At which biaxial strain in the (11-20) plane does the volume per atom of Ir (hcp) reach 14.4 Å³, within 0.1 Å³? Calculations with OFR2 in VASP 6.6.1 should answer this. The choice is limited to 0, +1.2, +2.4 and +3.6 %. Settings in between can't be run.

Run one is at 0 % and yields 14.2 Å³. The value so far is too low. Since stretching a crystal usually gives it more volume, the next setting to try is +1.2 %. It gives 14.4 Å³. This meets the target, and we stop.